We seek the biaxial strain in the (001) plane at which GaN (zinc blende) has a band gap of 1.880 eV, to within 0.020 eV. The band gap is calculated with r2SCAN using the unnamed code. Before the calculations, each structure was relaxed using PBEsol. Consider only -2.4, -1.2, 0, +1.2 and +2.4 %, since runs at any other setting are not possible here.

The first run, at 0 %, gives 2.175 eV.

Too high. To learn which way to move, a second run follows at -1.2 %, giving 2.209 eV.

Since the step increased the distance to the target, the next setting is +1.2 %, on the opposite side. It yields 2.027 eV.

From the last two runs, a linear estimate gives +3.1 %. The run at the nearest setting, +2.4 %, yields 1.889 eV.

Since this agrees with the target 1.880 eV within the tolerance, the search stops here.